Calculations with MACE-MPA-0, performed in MACE 0.3.16, are used to determine the biaxial strain in the (001) plane at which In3SbAsP (Cm) attains a density of 5.24 g/cm³, to within 0.01 g/cm³. The set of settings at which calculations were possible is limited to -3.6, -2.4, -1.2 and 0 %.

At 0 %, the initial run yields 5.19 g/cm³. Given that the present result is too low, and given that stretching a crystal usually lowers its density, the appropriate next setting is -1.2 %. It gives 5.24 g/cm³. The target is thus reached within the tolerance, and the search ends here.